Using VASP at the PBE+SOC level, I search 11 crystals of two elements for a density of 6.282 g/cm³, with a tolerance of 0.100 g/cm³, calculating one candidate at a time.

I use the known mean atomic mass of the candidates, given below, to guide the search.

| candidate | structure | mean atomic mass (u) |
|---|---|---|
| TlCl | CsCl type | 119.91 |
| CaSe | rock salt | 59.52 |
| MoSb | zinc blende | 108.86 |
| GaGe | zinc blende | 71.18 |
| AgBr | rock salt | 93.89 |
| CsBr | CsCl type | 106.41 |
| TlBr | CsCl type | 142.14 |
| CsH | P6_3/mmc | 66.96 |
| SrAl3 | Cu3Au type | 42.14 |
| GaSb | zinc blende | 95.74 |
| ZrO2 | Pm | 41.07 |

Earlier results for crystals of two elements show that those with a higher mean atomic mass mostly have a higher density. I use this trend to guide the choice of the next candidate.

1. The first candidate is GaGe, for which I obtain 4.857 g/cm³.
2. Since the value is too low, the next candidate should have a higher mean atomic mass. I take CsBr (106.41 u), which yields 4.179 g/cm³.
3. The result for CsBr moved away from the target, against the rule of thumb, so the mean atomic mass is not all that matters. With the result below the target, I move to TlBr, whose mean atomic mass of 142.14 u is higher. The calculation gives 7.142 g/cm³.
4. Drawing a straight line through the two most recent results, I place the target at a mean atomic mass of about 131.77 u. Among those left, TlCl (119.91 u) lies nearest and gives 6.730 g/cm³.
5. Too high. A crystal with a lower mean atomic mass comes next, namely MoSb at 108.86 u, which gives 6.278 g/cm³.

I therefore take this crystal as the one I was looking for, since its result meets the target within the tolerance. In total I made five runs.